The task is to find, among 14 crystals that contain germanium, a crystal whose minimum direct gap is 0.696 eV within 0.060 eV. Each candidate is calculated in turn with LDA, using GPAW. Before these calculations were made, each structure was relaxed using rev-vdW-DF2. The mean atomic mass of each candidate is already known and is given in the table below.

| candidate | structure | mean atomic mass (u) |
|---|---|---|
| Sc2Ge2Te5 | P-3m1 | 97 |
| MgGe2SnO4 | Cm | 44 |
| GeSnO2 | Aem2 | 56 |
| Ge8Se7S | Cm | 73 |
| GeSnS2 | Pmn2_1 | 64 |
| GeS | wurtzite | 52 |
| GeSn3O4 | I4mm | 62 |
| ZnGeO2 | Cm | 43 |
| Ge2Sn2TeSeS2 | Pm | 82 |
| HfZnGe2O5 | P3m1 | 52 |
| Ge5Sn3Se5S3 | Pm | 76 |
| Ge3Pb5O8 | Cm | 86 |
| ZnGeSn2O4 | Cm | 55 |
| MgGeO2 | Pnma | 32 |

Earlier results for crystals that contain germanium show that those with a higher mean atomic mass mostly have a smaller minimum direct gap. We use this to guide the choice.

The search opens with Ge2Sn2TeSeS2, which gives 0.514 eV.

The target has not been reached, and so the next choice is Ge5Sn3Se5S3, with a lower mean atomic mass (76 u). This gives 0.690 eV.

With this result we have found the crystal sought, and the search ends.